One by one, 10 crystals of three elements are calculated with PBE+U in SIESTA 5.4.2, with the goal of finding a band gap of 3.205 eV within 0.100 eV. Structural relaxation had been carried out beforehand with PBE, and these structures were used without change.

Each candidate's mean atomic mass, known beforehand, appears in the table below.

```
candidate,mean atomic mass (u)
ZrSiO4 (C2),30.6
Zr3TiO8 (Amm2),37.5
MnGeO3 (R-3),35.1
Zr3TiS8 (Amm2),48.2
Zr3TiSe8 (Amm2),79.4
TiSiO4 (Fmmm),23.3
V2Mn2O7 (C2/m),29.4
TaAgO3 (R3c),67.4
BaTiO3 (cubic perovskite),46.6
SrTiO3 (cubic perovskite),36.7
```

Within crystals of three elements, earlier results link a higher mean atomic mass to a smaller band gap in most cases, which offers a guide for the search. We begin with ZrSiO4, for which the calculation gives 5.136 eV. This is too high, so a crystal with a higher mean atomic mass is chosen next: Zr3TiS8, with a mean atomic mass of 48.2 u. It gives 0.712 eV. A straight line through the last two results puts the target at a mean atomic mass of about 38.3 u. Among the remaining candidates, Zr3TiO8 comes nearest, at 37.5 u, and it gives 3.152 eV. That crystal meets the target within the tolerance, so the search concludes here, having taken three runs.